The task is to find the pressure at which TiIr3 (Cu3Au type) has a Fermi velocity of 4.997 ×10⁵ m/s, to within 0.008 ×10⁵ m/s. I use PBEsol in CP2K for the runs. Calculations can be run at 0, 2, 4, 6 and 8 GPa, but not at values in between or beyond these.

My first run is at 4 GPa and gives 5.012 ×10⁵ m/s.

The value is above the target. With a single run I cannot tell which direction lowers it, so I try 2 GPa next and get 4.971 ×10⁵ m/s. Neither 2 GPa nor 4 GPa is close enough, although the target of 4.997 ×10⁵ m/s lies between their results and no setting sits between them. The better of the two is 4 GPa at 5.012 ×10⁵ m/s. Drawing a straight line between the two results, I estimate about 3.3 GPa.